# Selection of a crystal with a given transverse speed of sound from a set of crystals of space group R3m

The task is to identify which of 13 crystals of space group R3m has a transverse speed of sound of 2.73 km/s within 0.10 km/s. Candidates are calculated one after another with PET-MAD-S 1.6, using UPET 0.3.1.

Earlier calculations provide the volume per atom of every candidate, as summarised in the table below.

| candidate | volume per atom (Å³) |
|---|---|
| ZrNb3WC5 | 11.4 |
| MgPbTeSe | 27.8 |
| Hg5SeS4 | 26.9 |
| Al2Ga2InSb5 | 30.4 |
| Zn3Hg2SeS4 | 22.6 |
| AlInAs2 | 25.6 |
| HfVCN | 10.4 |
| Sr2LiPt | 32.9 |
| Zr4Te3SeS4 | 27.9 |
| Sn4Se7S | 26.6 |
| TiNbN2 | 12.6 |
| Ga2AsP | 21.5 |
| CdPb3Te2Se2 | 30.5 |

Earlier results for crystals of space group R3m show that those with a larger volume per atom mostly have a lower transverse speed of sound. This was used to guide the choice of candidates.

The calculation for Sr2LiPt, chosen as the first candidate, gives 1.58 km/s.

With the result below the target, Zn3Hg2SeS4 is selected next for its smaller volume per atom of 22.6 Å³. This yields 1.94 km/s.

This result is too low, so a crystal with a smaller volume per atom is taken next: TiNbN2, with a volume per atom of 12.6 Å³. It gives 2.75 km/s.

This crystal is thus the one sought, and no further candidates were calculated. In total, three runs were made.